## Finding the biaxial strain in the (001) plane that gives Sc8Al2GaInN12 (P-1) the density I want

To find the biaxial strain in the (001) plane at which Sc8Al2GaInN12 (P-1) has a density of 5.281 g/cm³ (within 0.020 g/cm³), I ran a series of r2SCAN calculations with the unnamed code. Only -4.5, -3, -1.5 and 0 % are available as settings for the runs.

The search begins at 0 %, which gives 4.903 g/cm³.

The value so far is too low, and since stretching a crystal usually lowers its density, the next setting to try is -3 %, which gives 5.145 g/cm³.

A straight line through the last two runs reaches the target at about -4.7 %. The nearest available setting is -4.5 %, which gives 5.274 g/cm³.

This is close enough to the target of 5.281 g/cm³, and the search ends after three runs.

Putting the runs together in the order they were made gives the following table.

```json
[
  {"strain (%)": 0, "density (g/cm³)": 4.903},
  {"strain (%)": -3, "density (g/cm³)": 5.145},
  {"strain (%)": -4.5, "density (g/cm³)": 5.274}
]
```